**The biaxial strain in the (0001) plane that gives HfS2 (CdI2 type) a chosen minimum direct gap**

The task is to find a biaxial strain in the (0001) plane for HfS2 (CdI2 type). At that biaxial strain in the (0001) plane, the minimum direct gap should be 1.683 eV, within 0.008 eV. Calculations with rSCAN in Quantum ESPRESSO answer this. The crystal structures were relaxed beforehand with PBE+D3(BJ). The settings at which a calculation may be performed are restricted to 0, +0.8, +1.6 and +2.4 %.

A first calculation at 0 % gives 1.844 eV. An end setting was tried first, and the value was too high. The remaining settings all lie on one side of it. Next comes +1.6 %, which gives 1.736 eV.

A straight line through the last two runs reaches the target at about +2.39 %. The nearest available setting is +2.4 %. It gives 1.684 eV. This result is within the tolerance. In total the search used three runs.